# Finding a crystal with a target density of states near the Fermi level among crystals of the CdI2 type

We search among 8 crystals of the CdI2 type for a crystal with a density of states near the Fermi level of 1.1 states/eV per atom, within 0.1 states/eV per atom. We calculate the density of states near the Fermi level for one candidate at a time with PBE+SOC in FLEUR MaX-R8.1. All calculations use structures that we first relax with PBEsol. The following table gives the known mean atomic mass of each candidate.

```
candidate,mean atomic mass (u)
CaSi2,32.1
BaSi2,64.5
TiMo2,79.9
MgSi2,26.8
SrSi2,47.9
TiW2,138.5
TiNb2,77.9
LiSi2,21.0
```

Among crystals of the CdI2 type, earlier results indicate that the mean atomic mass and the density of states near the Fermi level mostly rise together, with a higher mean atomic mass pointing to a higher density of states near the Fermi level. This guides the search.

The first candidate is MgSi2, whose density of states near the Fermi level comes out at 0.2 states/eV per atom. To bring the value up, we move to TiMo2, which has a higher mean atomic mass (79.9 u). Its result is 1.0 states/eV per atom. The value matches the target of 1.1 states/eV per atom within the tolerance, so this crystal ends the search after two runs.